# Locating the biaxial strain in the (001) plane at which Ti3Sn (Cu3Au type) reached the desired density

The search concerned Ti3Sn (Cu3Au type): at which biaxial strain in the (001) plane would its density be 6.109 g/cm³, within 0.004 g/cm³? It was carried out with r2SCAN in VASP 6.6.1. Calculations could be performed at -1.6, -0.8, 0, +0.8 and +1.6 %, and at these settings alone.

Starting at 0 %, the calculation gave 6.064 g/cm³. The value obtained so far was too low. Since stretching a crystal usually lowers its density, the next run used -0.8 %, which gave 6.089 g/cm³.

A linear estimate from the last two runs placed the target near -1.44 %. The run was made at the nearest available setting, -1.6 %, and gave 6.112 g/cm³. Since the value was within the tolerance, the search concluded, having required three runs in all.